The volume per atom of La2ScAlO6 (R-3) is to be brought to 11.70 Å³, within 0.02 Å³, by choice of the biaxial strain in the (0001) plane. Runs at several settings are calculated with PBEsol in VASP. No settings other than -1.6, -0.8, 0, +0.8 and +1.6 % are accessible for the runs.

The first run is made at 0 %, and 11.90 Å³ is obtained. Because stretching a crystal usually gives it more volume, a value that is too high indicates on which side the next setting should lie. The setting -1.6 % was taken and yielded 11.66 Å³.

The target lies between the results at -1.6 % and 0 %, so -0.8 % is tried next. It gives 11.78 Å³. Since no setting lies between -1.6 % and -0.8 %, and neither of their results is within the tolerance of the target, the search stops here. The target of 11.70 Å³ is bracketed by the two results. The closest result is 11.66 Å³, at -1.6 %, and a straight-line estimate gives about -1.33 % for 11.70 Å³.